Here I looked for the biaxial strain in the (001) plane that gives ZrO2 (P4_2/mnm) a mean nearest-neighbour distance of 2.0929 Å, allowing a deviation of 0.0020 Å. All runs used PET-OMat-S+D3(BJ) in UPET 0.3.1. Since the calculations can only be done at -2.25, -1.5, -0.75 and 0 %, the question really comes down to which of these settings gets closest.

A first run at 0 % gives 2.1061 Å. The current result is too high, and stretching a crystal usually moves its atoms apart. Putting those two together, the next setting to try was −1.5 %. It gave 2.0786 Å. A straight line through the last two runs reaches the target at about −0.72 %. The nearest setting available is −0.75 %, which gives 2.0921 Å. This result is within the tolerance, which ends the search.